Which of the crystals that contain zinc reaches a chosen band gap

Which of 10 crystals that contain zinc has a band gap of 1.13 eV, within 0.07 eV? We calculate the band gap with r2SCAN in VASP, one candidate at a time. All structures enter these calculations after a prior relaxation with PBE. For every candidate the mean atomic mass is already known. The table gives it.

```
candidate,mean atomic mass (u)
ZnCdSn2O4 (Amm2),59.9
Zn2SiO4 (I4/mmm),31.8
ZnCd2S3 (I-4m2),64.4
Zn5Cd3O8 (Pm),49.5
ZnCd3Se4 (P-43m),89.8
ZnGeSnO4 (Pmma),45.8
ZnCdTe2 (R3m),108.2
ZnPt3 (Cu3Au type),162.7
MgZn2GeO4 (P3m1),36.5
Mg2ZnAu3 (R-3m),117.5
```

The choice of the next candidate follows a trend seen in earlier results for crystals that contain zinc: a higher mean atomic mass mostly comes with a smaller band gap.

For Zn2SiO4, our first candidate, the calculation yields 2.06 eV.

This result is too high, so we turn to a crystal with a higher mean atomic mass: ZnCd3Se4, whose mean atomic mass is 89.8 u. It gives 1.09 eV.

Here the result agrees with the target of 1.13 eV, which identifies this crystal as the one sought.